Which of the crystals of space group P-4m2 has the elastic constant C33 I was after

The question is which of 10 crystals of space group P-4m2 has an elastic constant C33 of 16.11 GPa, within 4.00 GPa. I calculated the elastic constant C33 one candidate at a time with PET-OMat-S+D3(BJ) in UPET 0.3.1. From earlier calculations I already had the volume per atom of each candidate:

```
candidate,volume per atom (Å³)
AlGaIn2Sb4,31.9
Cd4TeS3,27.4
Mg2SeS,24.0
AlGaIn2P4,22.7
HgICl,34.0
AlGaIn2As4,25.6
InAlSb2,31.9
Ga3InSb4,30.3
Al4AsP3,20.9
CdHgI4,40.3
```

Earlier results for crystals of space group P-4m2 suggest that the elastic constant C33 is mostly lower when the volume per atom is larger. That guided my choice. I began with Mg2SeS. Its elastic constant C33 comes out at 65.32 GPa. This is too high, so a crystal with a larger volume per atom is next: AlGaIn2Sb4, with 31.9 Å³. It gives 62.08 GPa. With the value too high, the next candidate is CdHgI4, with a larger volume per atom (40.3 Å³). It yields 14.96 GPa. This is the one, and the search ends here.